Which of 13 crystals that contain yttrium had a mean nearest-neighbour distance of 2.72 Å, to within 0.05 Å, was determined by calculating one candidate at a time with PET-MAD-S 1.6 in UPET. The known values of mean atomic mass for the candidates were:

\begin{tabular}{lr}
\hline
candidate & mean atomic mass (u) \\
\hline
Y2ScZn8In (Pmm2) & 71.72 \\
YInF6 (P4/mmm) & 39.71 \\
YGa3N4 (P-43m) & 44.26 \\
YIn (CsCl type) & 101.86 \\
KYS2 (R-3m) & 48.03 \\
YSc2GaN4 (C2/m) & 38.07 \\
YScAlN3 (C2/c) & 33.81 \\
NaY2CuS4 (Cmcm) & 49.07 \\
YGeSbS4 (I-4m2) & 58.79 \\
YScO3 (R3c) & 36.37 \\
Y2AlIn5 (I4/mmm) & 97.36 \\
YAl3N4 (Pm) & 28.23 \\
Y5InN6 (C2/m) & 53.62 \\
\hline
\end{tabular}

Since earlier results for crystals that contain yttrium had mostly paired a higher mean atomic mass with a larger mean nearest-neighbour distance, this relation was used to pick the next candidate.

First, YInF6 was calculated, giving 2.10 Å. The value lay below the target. Y2ScZn8In, with a higher mean atomic mass of 71.72 u, was calculated next and gave 2.68 Å. The result matched the target of 2.72 Å within the tolerance, so this crystal was the one sought.